Problem: find the pressure for which the lattice parameter a of GaInBi2O6 (P-6m2) is 3.6197 Å, within 0.0020 Å. Method: calculations with PET-MAD-S 1.6, carried out in UPET. Runs are possible at 0, 1.5, 3 and 6 GPa and at no other setting.

At 0 GPa, the first calculation gives 3.6661 Å. The value so far is too high. Since pressure usually shortens the lattice parameters, the next setting to try is 1.5 GPa, which gives 3.6533 Å.

A linear estimate based on the last two runs gives about 5.4 GPa. Running at the nearest setting, 6 GPa, yields 3.6186 Å. Since this value lies within the tolerance, no further run is needed.